Using LAK in VASP, we look for the biaxial strain in the (001) plane at which the volume per atom of MgSiN2 (I-42d) equals 10.52 Å³ to within 0.02 Å³. The choice is limited to -2.4, -1.2, 0, +1.2 and +2.4 %. Runs at other settings are not possible.

We start at 0 % and obtain 10.60 Å³. The result so far is too high, and stretching a crystal usually gives it more volume. On that basis the search continues with -2.4 %, which returns 10.42 Å³. Following a straight line through the last two runs leads to roughly -1.1 %. The closest available setting, -1.2 %, yields 10.52 Å³. With this result inside the tolerance, the search is complete. It took three runs in total.

Below, the same runs are set out in a single table, in the order in which they were carried out.

| strain (%) | volume per atom (Å³) |
|---|---|
| 0 | 10.60 |
| -2.4 | 10.42 |
| -1.2 | 10.52 |